Matching a target formation energy within crystals that contain barium

We ask which of 12 crystals that contain barium has a formation energy of −2.425 eV/atom, within 0.090 eV/atom, and calculate the formation energy one candidate at a time with LDA in SIESTA. From earlier calculations, the mean nearest-neighbour distance of each candidate is known:

```
candidate,structure,mean nearest-neighbour distance (Å)
Ba2IrO4,I4/mmm,2.177
Ba3CaRu2S9,P-3m1,2.534
BaZr2PbO6,P4/mmm,2.237
BaSrPb2O6,P4mm,2.234
BaTiGaIr,F-43m,2.888
BaMg2P2,P-3m1,2.735
BaBiO3,C2/m,2.261
BaGa5,P6/mmm,2.804
BaCdW2O8,I-4,1.910
Ba3MgO4,Pm-3m,2.643
KBaInP2,P-4m2,2.987
Ba2PbP2,Cmc2_1,2.889
```

The choice follows a trend in earlier results for crystals that contain barium: a larger mean nearest-neighbour distance usually comes with a higher formation energy.

We begin with Ba2PbP2, which gives −0.869 eV/atom. Since the value lies above the target, we choose a smaller mean nearest-neighbour distance and calculate BaBiO3 (2.261 Å), which gives −2.245 eV/atom. A linear estimate from the last two results suggests a mean nearest-neighbour distance of about 2.179 Å. Among those left, Ba2IrO4 is nearest, at 2.177 Å. Its result is −2.426 eV/atom. It is the crystal the search is after, so no further candidate is checked.